**Biaxial strain in the (100) plane as a route to a target minimum direct gap in SrCaTiSnO6 (I-4)**

Calculations with PBE in GPAW are used to find the biaxial strain in the (100) plane at which SrCaTiSnO6 (I-4) has a minimum direct gap of 2.952 eV. A deviation of up to 0.005 eV is accepted. Runs can only be done at -1.5, -1, -0.5 and 0 %.

Starting at 0 %, the calculation gives 2.919 eV.

The first result, from a setting at the edge of the range, falls short of the target. What is left lies on one side of that setting. The run with -1 % follows, and its result is 2.988 eV.

A straight line through the last two runs reaches the target at about -0.48 %. The nearest available setting is -0.5 %, which gives 2.954 eV.

That lies within the tolerance around the target of 2.952 eV. The search stops here.